Among 9 crystals that contain tantalum, the one with a formation energy of -0.6982 eV/atom, within 0.0500 eV/atom, was sought by calculating one candidate after another with PBEsol in VASP.

Previous calculations supply the volume per atom for all candidates, listed in the table that follows.

| candidate | volume per atom (Å³) |
|---|---|
| Zr2TaNbC2N2 (Pc) | 11.47 |
| TaMo3 (Immm) | 15.85 |
| HfTaCN (P4/mmm) | 11.16 |
| TaVRu2 (P4/mmm) | 14.31 |
| Ta2NbPO10 (Cm) | 11.47 |
| ZrHf2TaSi4 (Pmmm) | 16.75 |
| TaW4 (R-3m) | 16.02 |
| Ta2CS (Amm2) | 14.21 |
| TaNbCN (P-6) | 11.60 |

For crystals that contain tantalum, previous results indicate that the formation energy is mostly higher when the volume per atom is larger, and the search made use of this.

HfTaCN is taken first, and its formation energy comes to -1.2773 eV/atom. The value is too low, which points to a crystal with a larger volume per atom, and TaNbCN, whose volume per atom is 11.60 Å³, yields -0.7893 eV/atom. Being too low, the result leads to Ta2CS, a candidate with a larger volume per atom of 14.21 Å³. Its calculation gives -0.3257 eV/atom. No untried candidate lies in the range where the search now points. The results so far, read together with the guiding rule, indicate a volume per atom between 11.60 Å³ and 14.21 Å³ for the wanted crystal, and every candidate not yet computed lies outside it. The search therefore concludes here, with TaNbCN at -0.7893 eV/atom as the closest result.